Screening crystals of space group Pa-3 that contain oxygen for a target band gap

Target: a band gap of 2.79 eV, within 0.20 eV. Candidates: 9 crystals of space group Pa-3 that contain oxygen. Method: r2SCAN in the unnamed code, one candidate at a time. The following table gives the known volume per atom of the candidates. All values are from earlier calculations.

```
candidate	volume per atom (Å³)
HgO2	13.8
TaO2	10.7
GeO2	8.6
AlHO2	6.7
SnO2	11.1
SiO2	7.3
WO2	10.2
CdO2	12.5
HfO2	11.4
```

The choice follows a trend seen in earlier results for crystals of space group Pa-3 that contain oxygen. When the volume per atom is larger, the band gap is mostly smaller.

The search begins with AlHO2, which gives 6.45 eV. The result is above the target. Next is WO2, whose volume per atom is larger, at 10.2 Å³. It gives 0.00 eV. A straight line through the last two results puts the target at a volume per atom of about 8.7 Å³. Among those left, GeO2 comes nearest (8.6 Å³). It gives 1.92 eV. Linear estimate: a volume per atom of about 7.9 Å³. Nearest remaining candidate: SiO2 (7.3 Å³). Result: 5.37 eV. After four runs, the search stopped without a hit. The expected range for the volume per atom is 7.3 Å³ to 8.6 Å³. This follows from the results and the rule used to pick candidates. No untried candidate is inside this range. The best result was 1.92 eV, for GeO2.